The density of Al3Ga3SbAs5 (P3m1) as a function of biaxial strain in the (0001) plane, with a search for a target value

For Al3Ga3SbAs5 (P3m1), I want the biaxial strain in the (0001) plane that puts the density at 4.724 g/cm³, within 0.010 g/cm³. The runs use PBEsol in the unnamed code. I could only run the calculations at -2, -1, 0, +1 and +2 %.

The first run, at 0 %, gives 4.589 g/cm³.

Because stretching a crystal usually lowers its density and the current value is too low, the next setting to try is -2 %. It gives 4.728 g/cm³.

This result is within the tolerance, which ends the search after two runs.